Among 12 crystals that contain magnesium, a crystal with a band gap of 3.34 eV is sought, with a tolerance of 0.10 eV. Each candidate is calculated in turn, using LDA in Quantum ESPRESSO.

Each candidate's mean atomic mass is already available. The values are given below.

```json
[
  {"candidate": "MgZn3O4 (P3m1)", "mean atomic mass (u)": 35.6},
  {"candidate": "MgAl3 (P6_3/mmc)", "mean atomic mass (u)": 26.3},
  {"candidate": "MgZn2S3 (Cc)", "mean atomic mass (u)": 41.9},
  {"candidate": "MgV2O6 (C2/m)", "mean atomic mass (u)": 24.7},
  {"candidate": "MgZn4S5 (R3m)", "mean atomic mass (u)": 44.6},
  {"candidate": "Mg2AgPdSb2 (P-4m2)", "mean atomic mass (u)": 84.4},
  {"candidate": "MgAgAs (half-Heusler)", "mean atomic mass (u)": 69.0},
  {"candidate": "Mg2Pb (antifluorite)", "mean atomic mass (u)": 85.3},
  {"candidate": "MgZn2CdO4 (P4mm)", "mean atomic mass (u)": 41.4},
  {"candidate": "Mg2ZnO3 (P2_1/m)", "mean atomic mass (u)": 27.0},
  {"candidate": "Mg2RuH6 (Fm-3m)", "mean atomic mass (u)": 17.3},
  {"candidate": "MgS (P4_2/mnm)", "mean atomic mass (u)": 28.2}
]
```

Within crystals that contain magnesium, earlier results show a trend. Those whose mean atomic mass is higher mostly have a band gap that is smaller. This trend guides which candidate is taken next.

The first candidate, MgZn2S3, gives 2.46 eV. Being below the target, this calls for a candidate with a lower mean atomic mass. Mg2ZnO3, at 27.0 u, gives 3.34 eV. With this result, the target of 3.34 eV is met within the tolerance. The crystal sought has thus been found.